### Step by step: reaching a chosen volume per atom in Al2AsP (P3m1) by changing the biaxial strain in the (0001) plane

Our question is simple to state: what biaxial strain in the (0001) plane brings the volume per atom of Al2AsP (P3m1) to 22.662 Å³, to within 0.080 Å³? Calculations with PBEsol in Quantum ESPRESSO will tell us. Runs are available at 0, +1.2, +2.4 and +3.6 % and at no other settings.

We start at +1.2 % and get 22.011 Å³. The value so far is too low. We know that stretching a crystal usually gives it more volume, so the next setting to try is +3.6 %. It gives 22.809 Å³. The target lies between the results at +1.2 % and +3.6 %, so we try +2.4 %, which lies between them. It gives 22.407 Å³. No setting reaches the target within the tolerance. The target of 22.662 Å³ lies between the results for the neighbouring settings +2.4 % and +3.6 %, but neither result is close enough. The closest is +3.6 %, with 22.809 Å³. A straight line between the two results reaches the target at about +3.2 %.